Control of the Young's modulus of AgBr (rock salt) by share of Ag replaced by Li

Calculations with PBEsol in VASP 6.6.1 were used to find the share of Ag replaced by Li at which AgBr (rock salt) has a Young's modulus of 32.4 GPa, within 0.9 GPa. The accessible settings are restricted to 0, 25, 75 and 100 %.

The first run, at 75 %, gave 40.6 GPa.

The result exceeded the target. A second run at 0 % was needed to see which way to move, and it gave 29.7 GPa.

A straight line through the last two runs reaches the target at about 19 %. The nearest available setting is 25 %, which gave 32.6 GPa.

This lies within the tolerance of the target value. No further runs are needed.